### A target band gap among crystals of space group P3m1 that contain sulfur

Let's find which of 8 crystals of space group P3m1 that contain sulfur reaches a band gap of 0.836 eV, within 0.050 eV. The band gap of each candidate comes from LDA in GPAW, one at a time. We took the structures as relaxed with PBE and then ran the calculations on them. Here's the mean atomic mass of each candidate, known before we start.

| candidate | mean atomic mass (u) |
|---|---|
| Mg3TeSeS | 51.92 |
| Zn3TeSeS | 72.46 |
| Mg5Zn3SeS7 | 38.82 |
| Zn5Hg3S8 | 74.07 |
| CdZnS2 | 60.48 |
| Cd2SeS | 83.96 |
| ZnHg2SeS2 | 101.61 |
| CdHg2S3 | 101.63 |

We can lean on what is known for crystals of space group P3m1 that contain sulfur. There, those with a higher mean atomic mass have mostly shown a smaller band gap, and this guides the choice.

First we calculate ZnHg2SeS2. The result is 0.000 eV.

We're under the target, so the next candidate should have a lower mean atomic mass. Zn3TeSeS has 72.46 u, and it comes out at 0.161 eV.

Too low. We go to a lower mean atomic mass and take Mg5Zn3SeS7, whose mean atomic mass is 38.82 u. That gives 1.716 eV.

Using a straight line through the two latest results, we'd want a mean atomic mass of about 57.86 u. Among those left, CdZnS2 is nearest at 60.48 u, and its result is 1.036 eV.

So where does that leave us? Going by the results so far and the rule we used to steer the search, the crystal we want should have a mean atomic mass somewhere between 60.48 u and 72.46 u. None of the candidates we haven't tried yet falls in that window. The closest we got was CdZnS2, at 1.036 eV, so after four runs this is where the search ends without a match.